To identify which of 9 sheets that contain hafnium reaches an electron affinity of 4.102 eV within 0.030 eV, the electron affinity is calculated candidate by candidate with PBEsol as implemented in SIESTA 5.4.2.

The following table lists the candidates together with their band gap, taken from earlier calculations.

```
candidate   band gap (eV)
HfBrN               1.986
ZrHfSe4             0.414
HfMoSnS6            0.256
HfSn3Se8            0.000
HfSn2Se6            0.239
HfSe2               0.556
ZrHfS4              1.008
Hf2SnS6             0.929
HfSn2Se3S3          0.512
```

Among sheets that contain hafnium, a larger band gap has been found in earlier results to go mostly with a smaller electron affinity, and the selection was guided accordingly.

1. The search is begun with HfSn2Se3S3, giving 5.613 eV.
2. The value is too high, and HfBrN, having a larger band gap of 1.986 eV, is therefore examined. It gives 4.087 eV.

This crystal meets the target within the tolerance and is thus the one being looked for.